**Density of crystals that contain phosphorus: screening for a target value**

Task: among 13 crystals that contain phosphorus, find one with a density of 4.71 g/cm³ ± 0.10 g/cm³. Candidates are calculated one by one with PET-OMat-S+D3(BJ) in UPET. The mean atomic mass, already known, is listed for each candidate:

```
candidate      structure  mean atomic mass (u)
Zn3P2           P4_2/nmc                    52
Si2AsP                Cm                    41
BaPb2P2            P-3m1                   123
Ga3SbAsP            Imm2                    73
Ga5AsP4              I-4                    55
Ga4In4Sb4As3P       P3m1                    93
K5PH2             P4/mmm                    29
Zn2PBr               R3m                    60
Ga3As2P            I-4m2                    65
Cd4AsPCl2             P1                    78
LiPN2              I-42d                    16
AlGa4As3P2           R3m                    59
Ca3Ag3As2P           P-6                    69
```

For crystals that contain phosphorus, a higher mean atomic mass has mostly been found together with a higher density in earlier results. The next candidate was selected on this basis.

Starting with LiPN2, a density of 2.99 g/cm³ is obtained.

To raise the value, Zn3P2 is calculated (mean atomic mass 52 u, higher): 4.77 g/cm³.

This crystal is the one sought, and the search ends here.